### The biaxial strain in the (100) plane at which Cd2SnO4 (Pbam) attains a specified in-plane stress

At which biaxial strain in the (100) plane does the in-plane stress of Cd2SnO4 (Pbam) reach 2.378 GPa, within 0.500 GPa? This is determined here through PBEsol calculations in VASP 6.6.1. Results can be obtained at -2.4, -1.2, +1.2 and +2.4 %. Intermediate or additional settings are not available.

A first calculation is made at −2.4 %, with the result −5.844 GPa. At this stage the result is too low. It is known that more stretching needs more tensile stress. The search therefore moves to +1.2 %, where the value is 2.625 GPa. This lies within the tolerance, and the search ends here.